# A target formation energy among crystals that contain silicon

The question: which of 12 crystals that contain silicon has a formation energy of -0.85 eV/atom, within 0.10 eV/atom? The formation energy is calculated with PBE+U in VASP, one candidate at a time.

Earlier calculations give the volume per atom of each candidate. The table lists these values.

```
candidate           volume per atom (Å³)
EuMnSi2O6 (C2/c)                    12.6
Rb2CrSi3O9 (P1)                     15.3
Li2NdEuSi3 (Cmcm)                   20.7
Gd3WSiB6 (Cmcm)                     13.0
Gd3Ag4Si6 (I4/mmm)                  19.5
Eu2Pt3Si5 (Ibam)                    18.1
Mg3NiSi4O12 (C2)                    11.1
GdSiBO5 (P3_121)                    11.0
Eu2LuRh2Si3 (Cmcm)                  21.3
Na2VSi3O9 (R3)                      13.5
Ni4SiO7 (P6_3)                      10.2
MgNiSiO4 (Pnma)                     10.5
```

Earlier results for crystals that contain silicon show a trend. Those with a larger volume per atom mostly have a higher formation energy. We use this to guide the choice. We start with Na2VSi3O9. The result is -2.87 eV/atom. The result is too low. Li2NdEuSi3 has a larger volume per atom, namely 20.7 Å³. It comes out at -0.51 eV/atom. Linear estimate from the last two results: volume per atom about 19.7 Å³. Closest remaining candidate Gd3Ag4Si6 (19.5 Å³) gives -0.29 eV/atom. The rule of thumb does not hold for Gd3Ag4Si6. Its result moved away from the target. Clearly, the volume per atom is not the only factor. We are above the target. We pick a crystal with a smaller volume per atom. That is Eu2Pt3Si5, with 18.1 Å³, and it gives -0.84 eV/atom. This is the crystal we were looking for. Its result matches the target, -0.85 eV/atom.